**Selection from crystals of three elements by Young's modulus**

The question was which of 13 crystals of three elements has a Young's modulus of 32 GPa, within 8 GPa. The Young's modulus was calculated with PBEsol in VASP, for one candidate at a time. For each candidate the volume per atom was known beforehand from earlier calculations, as shown in the following table.

```
candidate  structure  volume per atom (Å³)
Cd3Te2Se       P-3m1                 25.45
SrCa3Se4       Pm-3m                 26.58
ZrSeO         P4/nmm                 14.63
MgHg4Se5       I-4m2                 28.42
FeAuPt2       P4/mmm                 14.85
Na2Zn3Te4      P-43m                 29.64
Ti3InN         Pm-3m                 14.30
HfTiAg          I4mm                 18.20
Nb6IrSn         Pm-3                 17.34
Ga2InAs3        P3m1                 24.54
HgPb3S4        Pm-3m                 24.39
AlGa2N3        I-4m2                 11.06
Na2AgI3        P-3m1                 30.61
```

For crystals of three elements, a larger volume per atom has been found in earlier results to go mostly with a lower Young's modulus. The choice was guided by this.

A value of 21 GPa was obtained for Na2Zn3Te4, the first candidate.

To bring the result up, MgHg4Se5 was taken next, as its volume per atom of 28.42 Å³ is smaller. It gave 39 GPa.

The target of 32 GPa is met within the tolerance, so this crystal is the one that was sought.